A search over crystals of space group Cmmm for a given density

Among 9 crystals of space group Cmmm, I looked for one with a density of 8.98 g/cm³ to within 0.20 g/cm³. The calculations were done with LAK in VASP 6.6.1, one candidate at a time.

The mean atomic mass of each candidate is already known and is listed below.

| candidate | mean atomic mass (u) |
|---|---|
| HfSnO4 | 60.20 |
| HfSiO4 | 45.10 |
| NbAl3 | 43.46 |
| HfGeO4 | 52.52 |
| LuTaO4 | 69.99 |
| Ta3AlC4 | 77.23 |
| TiGeO4 | 30.75 |
| YNbO4 | 40.97 |
| Ti2SnPb3O9 | 65.34 |

For crystals of space group Cmmm, earlier results suggest that the mean atomic mass and the density mostly rise together: a higher mean atomic mass tends to mean a higher density. I chose the candidates with this in mind.

I started with Ti2SnPb3O9, which gave 8.37 g/cm³.

Since the result is below the target, I moved to a higher mean atomic mass and took LuTaO4 (69.99 u), which gave 8.88 g/cm³.

Since that is close enough to 8.98 g/cm³, this crystal is the one the search was meant to find, and the search ends after two runs.